**A target maximum zone-centre phonon frequency without LO shift among crystals of three elements**

The question is which of 14 crystals of three elements has a maximum zone-centre phonon frequency without LO shift of 371.52 cm⁻¹, within 7.00 cm⁻¹. I calculated the maximum zone-centre phonon frequency without LO shift with PBE+D3(BJ) in the unnamed code, one candidate at a time. For each candidate, the bulk modulus is already available from earlier calculations:

```
candidate	structure	bulk modulus (GPa)
Re2TeSe3	P-3m1	42
ZrWS4	P-3m1	53
Sn2SeS3	P3m1	35
GaInS2	P6_3mc	31
TiSnS4	P-3m1	40
CdPbI4	P3m1	15
CaCdBr4	P2/m	17
In2TeSe	R3m	25
Ga2SbBr	Cm	16
GaIn3Se4	P3m1	27
ZnSnSe2	R3m	28
GaInSe2	C2/m	29
Nb2SnS6	P-3m1	46
GaInSe2	P-3m1	28
```

Looking at earlier results for crystals of three elements, those with a higher bulk modulus tend to have a higher maximum zone-centre phonon frequency without LO shift. I used that to pick candidates. CaCdBr4 comes first, at 223.93 cm⁻¹. Too low. Moving to a higher bulk modulus, the next candidate is TiSnS4 (40 GPa), which gives 371.09 cm⁻¹. This one meets the target of 371.52 cm⁻¹, so the search ends here after two runs.